At what pressure does the lattice parameter c of TaNbSi2 (R-3m) come to 17.25 Å within 0.02 Å? I determined this with PBEsol calculations in GPAW 26.7.0. The available runs cover 0, 4, 8 and 12 GPa and nothing in between.

At 4 GPa the result is 17.50 Å.

With the value too high, I used what is known from physics: pressure usually shortens the lattice parameters. That pointed me to 8 GPa, and the run gave 17.37 Å.

A linear estimate gives about 11.7 GPa. The nearest available setting is 12 GPa, and there the value is 17.25 Å.

That is close enough, so no further runs were needed.